Which of 10 crystals of space group P-6 has a density of 7.452 g/cm³, within 0.200 g/cm³? To answer this, we calculate the density of one candidate after another with PBEsol in SIESTA 5.4.2.

We have at our disposal the mean atomic mass of each candidate, listed in the table below.

| candidate | mean atomic mass (u) |
|---|---|
| TaNb2V3C6 | 49.3 |
| ZrMoN2 | 53.8 |
| ZrCrN2 | 42.8 |
| Ru6SiGe2 | 86.6 |
| CaMgCuS3 | 37.4 |
| ZrWN2 | 75.8 |
| TaNbP2 | 84.0 |
| Ca3Ag3AsP2 | 64.5 |
| La2Br3F3 | 71.8 |
| Ca3Ag3BiP2 | 79.4 |

Among crystals of space group P-6, a higher mean atomic mass has mostly gone together with a higher density in earlier results. We use this tendency to choose among the candidates.

The first calculation, for ZrMoN2, yields a density of 7.713 g/cm³. This is too high, so a crystal with a lower mean atomic mass is taken next: TaNb2V3C6, with a mean atomic mass of 49.3 u. It gives 7.369 g/cm³. The value is within the tolerance of the target, and this crystal is the one sought.